### Finding the biaxial strain in the (10-10) plane that gives KSnAs (P6_3mc) a target in-plane stress

Target: an in-plane stress of -0.6 GPa for KSnAs (P6_3mc), to within 0.1 GPa, by varying the biaxial strain in the (10-10) plane. Calculations were done with PBEsol in VASP 6.6.1. Calculations can only be run at the following settings: -2, -1, +1 and +2 %.

A first calculation at +1 % yields 0.5 GPa. So far the result is too high, and more stretching needs more tensile stress. That points to -2 %, which gives -1.2 GPa. A straight line through the last two runs reaches the target at about -0.9 %. The nearest available setting is -1 %, which gives -0.6 GPa. That falls within the tolerance, which ends the search after three runs.

Every run mentioned above appears in the table that follows, listed in order of calculation.

```
strain (%)  in-plane stress (GPa)
1                             0.5
-2                           -1.2
-1                           -0.6
```